# Effect of biaxial strain in the (0001) plane on the volume per atom of BaAlSiH (P3m1)

Target: a volume per atom of 20.889 Å³ for BaAlSiH (P3m1), within 0.030 Å³. Setting varied: biaxial strain in the (0001) plane. Method: PBE in VASP. The data set covers -1, -0.5, 0, +0.5 and +1 % and no other settings.

Run 1 is at +1 %. The result is 21.416 Å³.
The value so far is too high. Since stretching a crystal usually gives it more volume, the next run uses 0 %. It gives 21.147 Å³.
A linear estimate places the target at about -0.96 %. So the next run is at -1 %, which gives 20.879 Å³.
The target is met at -1 %, with 20.879 Å³, after three runs.